Which of the crystals with the cubic perovskite structure has the wanted minimum direct gap

Calculations in GPAW with PBEsol give the minimum direct gap of one candidate at a time. The search covers 11 crystals with the cubic perovskite structure. The target is 1.88 eV, within 0.05 eV. The formation energy of every candidate is known from earlier calculations. Here they are.

| candidate | formation energy (eV/atom) |
|---|---|
| SrTiO3 | −3.2352 |
| CsMgF3 | −3.2006 |
| KSrH3 | 0.0286 |
| MgSnO3 | −1.5615 |
| BaSiO3 | −2.6070 |
| KTaO3 | −2.7197 |
| KGeI3 | −0.9397 |
| LaScO3 | −3.4149 |
| ZrGeO3 | −2.1063 |
| LaInO3 | −2.2705 |
| PbTiO3 | −2.3457 |

Among crystals with the cubic perovskite structure, a higher formation energy mostly goes with a smaller minimum direct gap. Earlier results show this. We use it to pick the next candidate.

First up: LaScO3, with a minimum direct gap of 2.76 eV.

That is too high. So a crystal with a higher formation energy comes next: KTaO3, whose formation energy is −2.7197 eV/atom. It gives 2.71 eV.

The value is above the target. Next is LaInO3, with a higher formation energy of −2.2705 eV/atom. It gives 2.22 eV.

By a straight line through the last two points, the target needs a formation energy near −1.9588 eV/atom. ZrGeO3 is closest, at −2.1063 eV/atom, and gives 1.80 eV.

The search ends here without a match. From the results so far and the rule behind the search, the wanted crystal should have a formation energy between −2.2705 eV/atom and −2.1063 eV/atom. None of the untried candidates falls in that range. The closest result came from ZrGeO3, at 1.80 eV.